Among 8 crystals of space group C2/m, we look for one whose formation energy equals -0.3522 eV/atom, within 0.0700 eV/atom, calculating one candidate after another with PBEsol in VASP 6.6.1. For all candidates, the mean atomic mass is available beforehand, as listed below.

```
candidate   mean atomic mass (u)
SiGe2Sn3N8                  45.8
Zr2Ti3N5                    39.6
Mg2ZnCdSe4                  67.8
Al3Cu3Ir2                   82.0
Co3Ir2Si10                  56.1
TiO                         31.9
Ni4SiGe                     55.9
Cu3Ir                       95.7
```

Earlier results for crystals of space group C2/m show that those with a higher mean atomic mass mostly have a higher formation energy. This guides the choice of the next candidate.

A calculation on TiO opens the search and returns -2.6789 eV/atom. This is too low, so the next candidate has a higher mean atomic mass: Al3Cu3Ir2, at 82.0 u. It gives -0.4167 eV/atom. The search therefore ends with this crystal as the one sought.